At which thickness of a film with (11-20) faces does the density of states near the Fermi level of CoPdO2 (R-3m) reach 0.512 states/eV per atom, within 0.009 states/eV per atom? We answer this with PBE calculations in Quantum ESPRESSO 7.5. Only 4.3, 5.7, 7.2 and 8.6 Å are available as settings for the runs.

Starting at 4.3 Å, we obtain 0.888 states/eV per atom. We begin at the edge of the range and get a value that is too high. This leaves one direction open, so we continue with 5.7 Å and obtain 0.675 states/eV per atom. The last step goes the right way but not far enough, so we continue to 8.6 Å. It gives 0.516 states/eV per atom. That is close enough to the target of 0.512 states/eV per atom, and the search ends.